The target is a density of 9.706 g/cm³ for Ni2Pd (P6_3/mmc), with a tolerance of 0.020 g/cm³. We vary the pressure and compute each setting with MEAM in LAMMPS. Runs are possible only at 0, 2.5, 5 and 7.5 GPa, and the search therefore stays within this set.

At 7.5 GPa, the first calculation yields 10.081 g/cm³. The current value is too high. Since pressure raises the density, the search moves to 2.5 GPa, which gives 9.832 g/cm³. A linear estimate from the last two runs places the target near 0.0 GPa. We run at 0 GPa, the closest setting available, and obtain 9.697 g/cm³. The result meets the target of 9.706 g/cm³ within the tolerance, so the search stops here.